There are 8 films with (110) faces to choose from. The aim is an electron affinity of 4.3 eV, within 0.1 eV. Candidates are calculated one after the other with BLYP in SIESTA 5.4.2. All structures had already been relaxed with PBE. This is a different method from the one used for the values. The following table lists the band gap of the candidates. Each value is taken from earlier calculations.

| candidate | crystal structure | film | band gap (eV) |
|---|---|---|---|
| SiO2(110) | C222_1 | 4.4 Å | 5.633 |
| In2PN(110) | – | 8 Å, N at the surface | 0.214 |
| Lu2Si2O7(110) | C2/m | 16.0 Å | 4.135 |
| In2SbP(110) | – | 8 Å, Sb at the surface | 0.670 |
| Cs3K2Cl5(110) | P4/mmm | 8.6 Å | 4.509 |
| Pb6SeS5(110) | P2/m | 3.7 Å | 0.689 |
| InP(110) | – | 8 Å, P at the surface | 1.251 |
| In2AsP(110) | – | 8 Å, As at the surface | 1.088 |

For films with (110) faces, earlier results link band gap and electron affinity. When the band gap is larger, the electron affinity is mostly smaller. This guides the search.

We start with InP(110). The calculation gives 3.6 eV. This result is too low. A crystal with a smaller band gap is tried next. That is In2SbP(110), with a band gap of 0.670 eV. It gives 3.2 eV. The result for In2SbP(110) is further from the target than before. This runs against the rule of thumb. Other factors besides the band gap play a part. The search continues. Since the result is too low, the next candidate has a smaller band gap. It is In2PN(110), whose band gap is 0.214 eV. The calculation gives 4.3 eV. This crystal meets the target within the tolerance. No further candidates are needed.